I looked for the share of Ga replaced by In that gives AlGa (Pm) a volume per atom of 18.068 Å³, allowing 0.200 Å³ either way. The calculations use PBEsol in the unnamed plane-wave code. The available runs cover 0, 25, 50, 75 and 100 % and nothing in between.

Starting at 100 %, I obtain 21.246 Å³.

My first run used a setting at one end of the available range, and the value came out too high. That left only the settings on one side. I ran 75 % next, and it gave 20.132 Å³.

Drawing a straight line through the last two results puts the target at about 29 %. At 25 %, the nearest setting I can use, the result is 17.984 Å³.

This result meets the target within the tolerance, and three runs were enough.